The task is to pick, from 12 crystals with the half-Heusler structure, the one whose isotopically pure lattice thermal conductivity at 300 K is 13.90 W/(m K) within 1.00 W/(m K). We work through the candidates one by one, using PET-OMAD-S in UPET 0.3.1. For every candidate, the mean atomic mass is already known. The table lists it.

| candidate | mean atomic mass (u) |
|---|---|
| ScAuSn | 120.21 |
| HfPdSi | 104.33 |
| NbRhGe | 89.48 |
| ZrPdSi | 75.24 |
| YNiSb | 89.79 |
| ZrPtGe | 119.64 |
| ScPtSb | 120.60 |
| TiCoSb | 76.19 |
| NbRhSi | 74.63 |
| NbRhPb | 134.34 |
| HfNiSn | 118.63 |
| ScNiSb | 75.14 |

Among crystals with the half-Heusler structure, earlier results show that the isotopically pure lattice thermal conductivity at 300 K is mostly lower when the mean atomic mass is higher. This guides our choice of candidate.

1. Our first calculation is for NbRhSi, with a result of 36.55 W/(m K).
2. The result is above the target. Following the rule of thumb, we move to a higher mean atomic mass and choose ScAuSn (120.21 u), which gives 9.38 W/(m K).
3. A linear estimate from the last two results suggests a mean atomic mass of about 112.63 u. Among the crystals still left, HfNiSn is nearest, at 118.63 u. Its result is 15.02 W/(m K).
4. Too high. The next candidate should have a higher mean atomic mass, so we take ZrPtGe, at 119.64 u, and get 14.05 W/(m K).

We are now close enough to the target of 13.90 W/(m K), and this crystal is the one we wanted.